A crystal with the wanted Sommerfeld coefficient among crystals of space group P3m1

This entry follows a search through 8 crystals of space group P3m1 for a Sommerfeld coefficient of 5.7 mJ/(K²·mol of atoms), within 0.1 mJ/(K²·mol of atoms). Each candidate is calculated in turn with PBEsol+DMFT, using w2dynamics 1.1.5 on the bands of Quantum ESPRESSO 7.5. The crystal structures were relaxed with r2SCAN+rVV10 before these calculations. The DMFT results are for the paramagnetic state at 600 K.

Earlier calculations give the quasiparticle mass enhancement of each candidate, listed below.

| candidate | mass enhancement |
|---|---|
| TiMoTe2S2 | 1.151 |
| V2TeSe2S | 1.795 |
| Nb2Te2SeS | 1.162 |
| Ti2TeSe2S | 1.134 |
| TiMoSe2S2 | 1.093 |
| Mo2Te2SeS | 1.077 |
| TiPt2Te3Se3 | 1.201 |
| Pt2MoTe3Se3 | 1.767 |

Since earlier results for crystals of space group P3m1 show a larger quasiparticle mass enhancement mostly going with a larger Sommerfeld coefficient, the search follows that pattern when choosing candidates.

A first calculation for TiMoTe2S2 gives a Sommerfeld coefficient of 1.2 mJ/(K²·mol of atoms). Since that is too low, we pick V2TeSe2S, whose quasiparticle mass enhancement is larger at 1.795. Its result is 5.7 mJ/(K²·mol of atoms). That matches the target of 5.7 mJ/(K²·mol of atoms), so the search ends here.